The question here is at which biaxial strain in the (0001) plane the band gap of BaTiO3 (R3m) comes to 4.485 eV, to within 0.010 eV. Calculations with GLLB-SC in GPAW are used to find it. The crystal structures used here had been relaxed beforehand with PBEsol. For this question, results are available only for -1, 0, +1 and +2 %.

We start with 0 % and obtain 4.412 eV.

Since the result is too low and one run does not show which way to move, a second run follows at -1 %. It yields 4.325 eV.

A linear estimate from the last two runs points to about +0.8 %. The nearest setting we can use is +1 %, and it gives 4.488 eV.

Since this falls within the tolerance, the search ends after three runs.